# Crystals that contain carbon screened for a given density

This search went through 9 crystals that contain carbon to find one with a density of 9.281 g/cm³, within 0.200 g/cm³, with the density obtained for each candidate in turn from PBEsol calculations in VASP 6.6.1.

For all candidates, the mean atomic mass was available in advance, as listed in the following table.

```
candidate,structure,mean atomic mass (u)
SiGe5C4,Cm,43.9
K4HgCS,R3m,57.3
CaH2CClO3,C2/m,17.2
HfTa3C2,P6_3/mmc,124.2
TaCrAlC,P6_3mc,68.0
SiC3N4,Pm,15.0
NbMoC2,Pmm2,53.2
Nb4Ru2CN,P-3m1,75.0
Si6GeSnC6,R3m,30.9
```

Previous results for crystals that contain carbon pointed to a higher density in those with a higher mean atomic mass, and this served as the guide for the search.

First, SiGe5C4 was calculated, giving a density of 5.539 g/cm³. The result was below the target, and we moved to a higher mean atomic mass with Nb4Ru2CN (75.0 u), which gave 9.259 g/cm³. That result matched 9.281 g/cm³ within the tolerance, so the search stopped after two runs.